Searching among crystals of space group P4/mmm for a crystal with a chosen elastic constant C33

Among 13 crystals of space group P4/mmm, one with an elastic constant C33 of 176.1 GPa within 10.0 GPa is sought. The calculations use PBEsol in VASP 6.6.1, one candidate at a time. Each candidate's volume per atom, taken from earlier calculations, appears in the following table.

```
candidate  volume per atom (Å³)
TaMo3                     15.85
Cd2Rh                     20.39
BaPbBi2                   32.31
BaSrPCl                   30.57
Rb3I2Br                   38.85
CsZn4AsP2                 21.41
Mn2Al3Co                  12.24
SrCaSn2O6                 13.22
NiAgIr2                   13.80
YInN2                     13.57
Sn2SeS                    25.08
HfZn2Ga                   15.73
LiFePt2                   13.24
```

For crystals of space group P4/mmm, earlier results indicate that elastic constant C33 mostly falls where volume per atom is larger. The search uses this to pick candidates.

Starting with Rb3I2Br, the calculation gives 31.9 GPa. Since the result is too low, BaSrPCl is chosen next for its smaller volume per atom of 30.57 Å³, and it gives 109.0 GPa. Next, Sn2SeS is chosen, since its volume per atom of 25.08 Å³ lies nearest to the 23.36 Å³ given by a straight line through the last two results. It gives 148.3 GPa. Joining the last two results by a straight line gives a volume per atom of about 21.20 Å³. CsZn4AsP2, with 21.41 Å³, is nearest among those left and yields 57.5 GPa. Against the rule of thumb, CsZn4AsP2 lands further from the target, which shows that volume per atom alone does not decide. The search continues. Since the result is too low, LiFePt2 is chosen next for its smaller volume per atom of 13.24 Å³, and it gives 185.1 GPa. This crystal is the one that was looked for, and the search ends here.